Tuning the mean nearest-neighbour distance of Sr2NbRuO6 (I4/m) by biaxial strain in the (001) plane

Question: at which biaxial strain in the (001) plane does the mean nearest-neighbour distance of Sr2NbRuO6 (I4/m) reach 2.146 Å, within 0.001 Å? Answered by calculations with PBE in VASP. Only the settings 0, +0.75, +1.5 and +2.25 % are available for calculation.

First run, at 0 %: 2.132 Å. The value is too low. Given that stretching a crystal usually moves its atoms apart, the appropriate next setting is +0.75 %. The run with +0.75 % gives 2.136 Å.

The last two runs, joined by a straight line, put the target near +2.62 %. Run at +2.25 %, the closest available: 2.146 Å. The target is 2.146 Å, and this result is within the tolerance. Total: three runs.